# Biaxial strain in the (0001) plane as a control parameter for the density of AlBN2 (R3m)

For AlBN2 (R3m), the biaxial strain in the (0001) plane is sought at which the density comes to 3.22 g/cm³, with a tolerance of 0.01 g/cm³. The runs are PBE calculations performed in CP2K. The available runs are restricted to -1, -0.5, 0, +0.5 and +1 %, and no intermediate settings can be computed.

Starting at 0 %, the calculation returns 3.28 g/cm³.

The current value is too high. It is known that stretching a crystal usually lowers its density. The search therefore moves to +1 %, which yields 3.22 g/cm³.

Since this is within the tolerance, the search terminates here, having required two runs.